At which share of Si replaced by Hf does SiO2 (P4_2/mnm) reach a volume per atom of 9.126 Å³, within 0.200 Å³? Runs with r2SCAN in VASP answer this. We can compute at 0, 25, 50, 75 and 100 %, and at no setting in between.

Starting at 75 %: 11.191 Å³. Too high, and the direction is not yet known. Second run at 100 %: 12.397 Å³. Drawing a line through the last two results gives about 32 %. At 25 % the result is 8.991 Å³. That meets the target of 9.126 Å³ within tolerance. Search closed after three runs.